Target: a density of 9.659 g/cm³ (tolerance 0.009 g/cm³) for YPtSb (half-Heusler), to be reached by adjusting the pressure. Method PET-OMAD-S, code UPET. Runs are possible at 0, 0.5, 1, 1.5 and 2 GPa only.

A first calculation at 1 GPa yields 9.759 g/cm³.

The search moves to 0 GPa, because the value is too high and pressure raises the density. At 0 GPa the result is 9.665 g/cm³. This matches the target within tolerance. Two runs in total.